The question is at which biaxial strain in the (100) plane the volume per atom of IrSnO4 (Cmmm) comes to 12.51 Å³, within 0.03 Å³. It was answered by calculations with MACE-MPA-0 using MACE. Only the values 0, +1, +2 and +3 % can be sampled in the calculations.

The calculation at 0 %, the first of the series, gave 11.96 Å³. Because stretching a crystal usually gives it more volume, a value that is too low indicates on which side the next setting should lie. Accordingly, +2 % was tried, with a result of 12.32 Å³.

According to a straight line through the two latest results, the target lies at about +3.1 %. At +3 %, the nearest possible setting, 12.50 Å³ was obtained. The value agrees with the target of 12.51 Å³ within the tolerance, and the search was therefore stopped after three runs.